### Searching crystals of space group Pm-3m for a target longitudinal speed of sound

We search 9 crystals of space group Pm-3m for a longitudinal speed of sound of 4.29 km/s within 0.20 km/s, calculating each candidate separately with SevenNet-0 in SevenNet 0.13.0.

Each candidate comes with a known mean atomic mass, listed below.

| candidate | mean atomic mass (u) |
|---|---|
| Mg3ZnSe4 | 56.77 |
| Pd3PtSi8 | 61.59 |
| Mg3ZnO4 | 25.29 |
| ZnSn3Te4 | 116.49 |
| Co3PbC | 79.20 |
| Mg3ZnS4 | 33.32 |
| Ca3SnS | 54.20 |
| Nb3VC4 | 47.21 |
| Na3AuO | 56.39 |

In earlier results, crystals of space group Pm-3m whose mean atomic mass is higher mostly show a longitudinal speed of sound that is lower. The choice of candidates relies on this.

Ca3SnS comes first and gives a longitudinal speed of sound of 4.99 km/s.

The result exceeds the target. We pick Pd3PtSi8, with a higher mean atomic mass of 61.59 u, and obtain 4.87 km/s.

Too high, so we choose Co3PbC, whose mean atomic mass is higher at 79.20 u. Its result is 4.27 km/s.

That matches the target of 4.29 km/s within the tolerance, and the search ends after three runs.